Which biaxial strain in the (001) plane gives Mg2TiO4 (P4_122) an effective electron mass of 2.92 mₑ, within 0.04 mₑ? Each run is an r2SCAN calculation in VASP. All geometries come from a prior relaxation with LDA. Runs are limited to -4.5, -3, -1.5 and 0 %.

The first run, at 0 %, gives 3.40 mₑ.

With the first run at one end of the range and its value too high, there is only one direction left to search. -3 % comes next and yields 2.92 mₑ.

That is near enough to 2.92 mₑ, so the search ends after two runs.